# Crystals of space group P2_13 with a given formation energy

Which of 15 crystals of space group P2_13 has a formation energy of -1.668 eV/atom, within 0.050 eV/atom? The formation energy is calculated for one candidate at a time with PBE+U in VASP.

The volume per atom of each candidate, known from earlier calculations, is listed below.

\begin{tabular}{lr}
\hline
candidate & volume per atom (Å³) \\
\hline
CoAgF4 & 15.75 \\
Cs2RbFeO3 & 27.61 \\
Cs2RbCoO3 & 27.05 \\
RbK2GdS3 & 30.14 \\
EuPdSi & 23.02 \\
Cs3CrO3 & 29.09 \\
NaCrSiO4 & 15.55 \\
MnSiO4 & 17.76 \\
TlFeGeO4 & 19.40 \\
Na3CrO3 & 17.39 \\
KCrGeO4 & 18.89 \\
CrTlSiO4 & 18.06 \\
RbMnBO3 & 15.82 \\
EuRhP & 21.03 \\
CsMnBO3 & 16.71 \\
\hline
\end{tabular}

The choice is guided by earlier results for crystals of space group P2_13, in which the formation energy is mostly higher where the volume per atom is larger.

For Cs2RbCoO3, the first candidate, the formation energy comes out as -1.498 eV/atom. To lower the result, EuRhP, with a smaller volume per atom of 21.03 Å³, is calculated next: -1.056 eV/atom. EuRhP moves the result away from the target, so more than volume per atom matters. To lower the result, NaCrSiO4, with a smaller volume per atom of 15.55 Å³, is calculated next: -2.520 eV/atom. From the last two results, a linear estimate gives a volume per atom of about 18.74 Å³. The closest candidate left is KCrGeO4 (18.89 Å³), which gives -2.030 eV/atom. Too low, so the search turns to a larger volume per atom, choosing TlFeGeO4 (19.40 Å³), which gives -1.702 eV/atom. This crystal meets the criterion, and the search concludes after five runs.